The question was which of 10 crystals of space group I-4m2 has a c-axis phonon-limited resistivity at 300 K of 12 μΩ cm, within 2 μΩ cm. The c-axis phonon-limited resistivity at 300 K was calculated with r2SCAN in the unnamed code, for one candidate at a time. From earlier calculations, the following values of Drude plasma energy are available for the candidates:

```
candidate  Drude plasma energy (eV)
SrCuPdGe2                     5.504
SrCuAgGe2                     5.586
BaMgGa3                       4.083
SrCuAuGe2                     5.686
SrZnCuGe2                     4.735
InAu2Pd                       7.511
InNiAu2                       6.408
BaMgAl3                       3.847
InAgAu2                       7.648
BaMgIn3                       3.974
```

Among crystals of space group I-4m2, earlier results indicate that the c-axis phonon-limited resistivity at 300 K is mostly lower where the Drude plasma energy is higher. This served as a guide in the search. The search was started with InNiAu2, which gave 9 μΩ cm. To bring the result up, SrCuAuGe2 was taken next, as its Drude plasma energy of 5.686 eV is lower. It gave 12 μΩ cm. This crystal is therefore the one that was looked for, and the search was ended there.